I searched for the strain along [1-100] under uniaxial stress that gave TiMoCN (P3m1) a uniaxial stress of 0.977 GPa within 0.200 GPa, calculating each setting with CHGNet 0.3.0 in the chgnet package. The calculations could only be run at -1, -0.5, +0.5 and +1 %.

Starting at -0.5 %, I got -0.974 GPa.

Since more stretching needs more tensile stress and the current value was too low, the next run went to +0.5 %. That run gave 0.892 GPa. That was within the tolerance of the target, so the search stopped there.